Task: find the share of N replaced by C at which YSc3Al2N6 (Cm) has a lattice parameter a of 11.8543 Å (tolerance 0.0100 Å). Calculations are run with r2SCAN in VASP. No settings other than 0, 5.56, 8.33 and 16.67 % can be run.

At 5.56 %, 11.8132 Å is obtained.

Too low, but one run does not show which way to go. At 0 %, 11.7014 Å is obtained.

The linear estimate is about 7.6 %. Nearest setting: 8.33 %. Result: 11.8608 Å.

This falls within the tolerance, so no further settings were tried.